Which of 8 crystals that contain oxygen has a band gap of 4.130 eV, within 0.100 eV? The band gap is calculated with PBEsol0 in the unnamed plane-wave code, one candidate at a time.

The mean atomic mass of each candidate is known in advance, as the table shows:

```
candidate  structure  mean atomic mass (u)
HfZnO3           R-3                    58
HfPbO4        I4_1md                    75
Hf3PbO8         Immm                    73
BiFeO3           R3c                    63
ZnSnO3           R-3                    46
HfPb3O8         Immm                    77
HfO2          Pca2_1                    70
HfO2          rutile                    70
```

Among crystals that contain oxygen, a higher mean atomic mass usually goes with a smaller band gap. The search uses this as a guide.

First up is HfPb3O8, with a result of 2.284 eV. The result falls short. We turn to a crystal with a lower mean atomic mass: BiFeO3, at 63 u. Its result is 4.180 eV. The result falls within the tolerance. This is the crystal the search set out to find.